## Selection of crystals of two elements by bulk modulus

Question: which of 10 crystals of two elements has a bulk modulus of 280 GPa, within 9 GPa? Method: r2SCAN in VASP, one candidate per run.

Below is the volume per atom for every candidate. These values were calculated earlier.

```json
[
  {"candidate": "PtAs", "structure": "NiAs type", "volume per atom (Å³)": 17.8},
  {"candidate": "SnSe", "structure": "P4_2/mmc", "volume per atom (Å³)": 30.2},
  {"candidate": "MoB3", "structure": "R-3m", "volume per atom (Å³)": 9.2},
  {"candidate": "AlTe", "structure": "rock salt", "volume per atom (Å³)": 24.9},
  {"candidate": "Cd2C", "structure": "antifluorite", "volume per atom (Å³)": 16.6},
  {"candidate": "SiTe2", "structure": "I-42d", "volume per atom (Å³)": 34.6},
  {"candidate": "WO3", "structure": "ReO3 type", "volume per atom (Å³)": 13.7},
  {"candidate": "YBr3", "structure": "ReO3 type", "volume per atom (Å³)": 43.0},
  {"candidate": "TiO2", "structure": "Pbcn", "volume per atom (Å³)": 10.3},
  {"candidate": "RuAs2", "structure": "Pnnm", "volume per atom (Å³)": 16.9}
]
```

Earlier data on crystals of two elements link the volume per atom to the bulk modulus. A larger volume per atom there mostly means a lower bulk modulus. This directs the search.

The first run is for RuAs2. Its bulk modulus is 164 GPa. This is too low. A crystal with a smaller volume per atom is next: MoB3, with 9.2 Å³. It gives 279 GPa. The search ends with this crystal, after two runs. Its result is within the tolerance.